Tuning the density of GeBi2Sb2Se7 (P3m1) by biaxial strain in the (0001) plane

This search determines the biaxial strain in the (0001) plane that gives GeBi2Sb2Se7 (P3m1) a density of 6.324 g/cm³ within 0.006 g/cm³. Each run is an rVV10 calculation in the unnamed plane-wave code. The available settings are limited to -1, -0.5, 0, +0.5 and +1 %.

Starting at +0.5 %, the result is 6.298 g/cm³. The value so far is too low. Since stretching a crystal usually lowers its density, the next setting is -0.5 %, which gives 6.358 g/cm³. The last two runs define a straight line that meets the target at about +0.07 %. Running at the nearest available setting, 0 %, gives 6.326 g/cm³. This meets the target within the tolerance. The search ends after three runs.

For reference, all runs are tabulated below in the order of execution.

```
strain (%)  density (g/cm³)
0.5                   6.298
-0.5                  6.358
0                     6.326
```